For HfMoPb2S4 (P-6m2), which strain along [1-100] under uniaxial stress gives a density of 7.370 g/cm³, to within 0.008 g/cm³? Calculations with rev-vdW-DF2, run in VASP, will tell us. The runs are restricted to 0, +1.5, +3 and +4.5 %, and no other settings can be used.

The first calculation is made at +3 % and gives 7.428 g/cm³. Our value is too high. It is known that stretching a crystal usually lowers its density, so the search continues with +4.5 %. This gives 7.374 g/cm³. The target of 7.370 g/cm³ is met within the tolerance, and the search ends here.